Here is how I found the biaxial strain in the (001) plane at which BaCaMg4As4 (P2/m) has a volume per atom of 24.015 Å³, to within 0.040 Å³. All runs were done with PET-OMAD-S in UPET 0.3.1. The settings open to us are -2.4, -1.6, -0.8 and 0 %, and no other values can be run.

I started at -0.8 % and got 24.540 Å³. The value so far was too high, and since stretching a crystal usually gives it more volume, the next setting had to lie on the side that corrects this. I chose -2.4 %, which gave 23.998 Å³. Since this lies within the tolerance, the search was complete after two runs. Interpolating between the runs, exactly 24.015 Å³ would be reached at about -2.350 %.